### Matching a wanted minimum direct gap within crystals that contain gallium

This search runs through 11 crystals that contain gallium one by one. It stops at a minimum direct gap of 0.218 eV, within 0.050 eV. All calculations use LDA in SIESTA. Structure relaxation used a different method: r2SCAN+D3(BJ). Below, each candidate appears with its known mean atomic mass.

| candidate | structure | mean atomic mass (u) |
|---|---|---|
| GaB3N4 | C2/m | 19.77 |
| Ga3InSe4 | Cm | 79.98 |
| Ga7InSe7S | P3m1 | 74.23 |
| Ga4Se3S | P3m1 | 68.48 |
| GaIn3S4 | Cm | 67.80 |
| GaSe | R3m | 74.35 |
| GaAuF4 | Cmmm | 57.11 |
| Al2GaB3N6 | P-6m2 | 20.01 |
| GaInTe2 | P3m1 | 109.94 |
| GaTe | C2/m | 98.66 |
| GaS | P6_3/mmc | 50.89 |

Among crystals that contain gallium, a higher mean atomic mass mostly goes with a smaller minimum direct gap. Earlier results show this. The choice of candidate follows it.

The search starts with GaB3N4. The result is 2.063 eV. The value lies above the target. A candidate with a higher mean atomic mass is needed. GaInTe2, at 109.94 u, gives 0.200 eV. This is the crystal sought. The search ends.